This brief records a search among 11 sheets that contain molybdenum for an energy above the bulk of 0.32 J/m² (tolerance 0.01 J/m²). Each candidate is calculated in turn with the unnamed code at the r2SCAN+rVV10 level.

Earlier calculations provide the mean nearest-neighbour distance for every candidate, as given in the following table.

```
candidate          form  mean nearest-neighbour distance (Å)
CrW2MoO12  single layer                               1.7267
WMoO6          2 layers                               1.7672
MoSeS          3 layers                               2.4415
MoSe2          3 layers                               2.5271
ZnMoO4     single layer                               1.8293
MoS2           5 layers                               2.4034
WMoSe4     single layer                               2.5260
CoMoTeO6       2 layers                               1.8476
WMoTe4         3 layers                               2.7195
MoTe4Br        2 layers                               2.7552
Mo2Te3S    single layer                               2.5616
```

Previous calculations on sheets that contain molybdenum show that a lower energy above the bulk is mostly found together with a larger mean nearest-neighbour distance. The next candidate is chosen with this in mind. The search starts with WMoSe4, and the result is 0.36 J/m². Being too high, the last result points to a larger mean nearest-neighbour distance. MoTe4Br, with 2.7552 Å, is calculated next and gives 0.32 J/m². This candidate satisfies the target within the tolerance, which completes the search after two runs.